## BAs (zinc blende): adjusting share of B replaced by Al to reach a chosen Debye temperature

We determine the share of B replaced by Al for which the Debye temperature of BAs (zinc blende) equals 426.15 K within 10.00 K, and we do so by running PET-OMat-S calculations in UPET. Only the settings 0, 25, 50, 75 and 100 % are open to us for calculations.

The first run, at 0 %, gives 656.31 K. I start at one end of the range, and the result is too high. This leaves settings on one side only. With 50 %, the value becomes 472.07 K. The direction is right but the step is too small. At 75 %, further along, the result is 425.68 K. The search stops here, with three runs in total, because this value matches 426.15 K closely enough.